Calculations with PBEsol in VASP 6.6.1 search 12 crystals that contain gallium for a band gap of 2.68 eV, within 0.05 eV, one candidate at a time. The following table reports the mean nearest-neighbour distance of each candidate as known from earlier calculations.

```
candidate             mean nearest-neighbour distance (Å)
GdGa3O6 (R3)                                         1.97
Ga6As5N (P31m)                                       2.24
Ga5As4P (I-4m2)                                      2.43
ScGaIn2N4 (C2/m)                                     2.21
Ga3In3SbP5 (P31m)                                    2.43
Sc4Ga3InN8 (P2/m)                                    2.12
Ga3In2BSb6 (Pmm2)                                    2.56
Al6GaInAs8 (Imm2)                                    2.47
GaAlAs2 (R-3m)                                       2.63
Sc3GaN4 (C2/m)                                       2.19
AlGa2InBi3As (Cm)                                    2.63
Sc6Al3Ga2InN12 (P-1)                                 2.13
```

For crystals that contain gallium, earlier results link a larger mean nearest-neighbour distance to a smaller band gap in most cases, and the search relies on this link.

We begin with Ga3In3SbP5 and obtain 0.75 eV.

Too low, so we pick a crystal with a smaller mean nearest-neighbour distance. The choice is Sc4Ga3InN8, at 2.12 Å, which gives 0.79 eV.

The value lies below the target, and GdGa3O6, with a smaller mean nearest-neighbour distance of 1.97 Å, comes next. The calculation yields 2.65 eV.

This matches the target of 2.68 eV, and the search stops after three runs.